# Biaxial strain in the (0001) plane and the volume per atom of AlBN2 (P3m1)

At which biaxial strain in the (0001) plane does the volume per atom of AlBN2 (P3m1) reach 8.11 Å³, within 0.02 Å³? PBEsol calculations in Quantum ESPRESSO 7.5 are used to find out. Runs are available only at -2.4, -1.6, -0.8 and 0 %.

The first run, at 0 %, gives 8.22 Å³.

Because stretching a crystal usually gives it more volume, a value that is too high calls for a move toward -1.6 %. That run gives 8.00 Å³.

The last two results, joined by a straight line, point to about -0.80 %. We run the nearest available setting, -0.8 %, and obtain 8.11 Å³.

The search is complete after three runs, since this value is within the tolerance.